This section searches 8 crystals of three elements for one with a minimum direct gap of 0.806 eV to within 0.200 eV, calculating the minimum direct gap of each candidate in turn with r2SCAN in the unnamed code.

Each candidate is listed with its mean atomic mass, which is already known.

\begin{tabular}{lrr}
\hline
candidate & structure & mean atomic mass (u) \\
\hline
HfSi2O6 & C2 & 37 \\
ZrTiO4 & Pc & 34 \\
ReTeS & F-43m & 115 \\
Y2Ti2O7 & Fd-3m & 35 \\
ZrGeTe4 & Cmc2\_1 & 112 \\
Al5InP6 & C222 & 36 \\
Ca2SiO4 & P2\_1/c & 25 \\
ScAgSe2 & I-42d & 78 \\
\hline
\end{tabular}

The selection uses a trend seen in earlier results for crystals of three elements: a higher mean atomic mass mostly comes with a smaller minimum direct gap.

1. Y2Ti2O7 is taken first. Result: 3.301 eV.
2. This is too high, so a crystal with a higher mean atomic mass is next: ScAgSe2, with a mean atomic mass of 78 u. It gives 2.250 eV.
3. Above target, so the next choice is ZrGeTe4, with a higher mean atomic mass of 112 u. It yields 0.706 eV.

This is within the tolerance of the target, so this crystal is the one sought.